Using PET-OMAD-S in UPET, the share of Ge replaced by C was adjusted from run to run to bring the density of Si3Ge (R3m) to 3.05 g/cm³, within 0.01 g/cm³. The available settings are limited to 0, 25, 50, 75 and 100 %.

A first calculation at 75 % returns 2.88 g/cm³. The value is below the target. With only one point the direction is unclear, so 100 % is tried next, giving 2.76 g/cm³. The last two runs, joined by a straight line, point to about 40 %. Taking the nearest available setting, 50 %, gives 3.02 g/cm³. The direction was correct but the step too short. A run at 25 % returns 3.09 g/cm³. No setting meets the target. The results for the neighbouring settings 25 % and 50 % lie either side of 3.05 g/cm³, but neither falls within the tolerance. The closer of the two is 50 %, at 3.02 g/cm³, and a straight line between them reaches 3.05 g/cm³ at about 39 %.